In this search, the setting that changes is the pressure, and the goal is a band gap of 1.664 eV for AlBiO3 (cubic perovskite), within 0.008 eV. All runs use PBEsol+D3 in SIESTA. It helps to keep in mind that the calculations cover just 0, 2.5, 5 and 10 GPa, and nothing beyond these settings.

The search opens at 0 GPa, with a result of 1.499 eV. The first run already used a setting at one end of the available range, and its result came out too low. That leaves only settings on one side to try, so the next run uses 5 GPa. It gives 1.585 eV. Following a straight line through the latest two runs leads to roughly 9.6 GPa. At 10 GPa, the closest setting, the value is 1.666 eV. This is close enough to the target of 1.664 eV, so the search stops after three runs.